We sought which of 9 crystals that contain cobalt has a density of 4.84 g/cm³, within 0.20 g/cm³, calculating the density one candidate at a time with PBEsol in VASP.

Each candidate's mean atomic mass, known in advance, is listed below.

```
candidate,structure,mean atomic mass (u)
CoAuSi2As2,R3m,77
Ti4Co7Ge6,Im-3m,61
Al5CoNi2Rh2,C2/m,52
ZrHfCo2Ni2Si4,C222,62
CoPd2Si6,Immm,49
Co4PdPt3,Pmmm,116
MnFe2Co2,Fmmm,57
AlCoNO,Pmc2_1,29
Co2Rh,CdI2 type,74
```

The choice among the candidates is guided by earlier results for crystals that contain cobalt, in which a higher mean atomic mass mostly came with a higher density.

We began with CoAuSi2As2, whose density comes out as 7.73 g/cm³.

With the result above the target, we turned to Al5CoNi2Rh2, whose mean atomic mass of 52 u is lower, and found 6.98 g/cm³.

The value lies above the target, and the next candidate, AlCoNO, has a lower mean atomic mass of 29 u. It yields 4.50 g/cm³.

With the result below the target, we turned to CoPd2Si6, whose mean atomic mass of 49 u is higher, and found 5.59 g/cm³.

The search therefore concludes without finding a suitable crystal. According to the guiding rule and the values obtained so far, the mean atomic mass of the wanted crystal should lie between 29 u and 49 u, but every untried candidate lies outside this window. The nearest value, 4.50 g/cm³, was found for AlCoNO.